Search over pressure for a target density of ReO3 (ReO3 type)

Calculations with PET-OMat-S in UPET 0.3.1 were used to find the pressure giving ReO3 (ReO3 type) a density of 7.28 g/cm³, within 0.02 g/cm³. Runs were possible only at the following settings: 0, 5, 10 and 15 GPa.

The first run, at 0 GPa, gave 7.14 g/cm³. The result up to this point was too low, and pressure raises the density. The search therefore went on with 10 GPa, which gave 7.43 g/cm³. A straight line through the last two runs reached the target at about 4.8 GPa. The nearest setting available, 5 GPa, gave 7.29 g/cm³. The result fell within the tolerance, and no further runs were needed.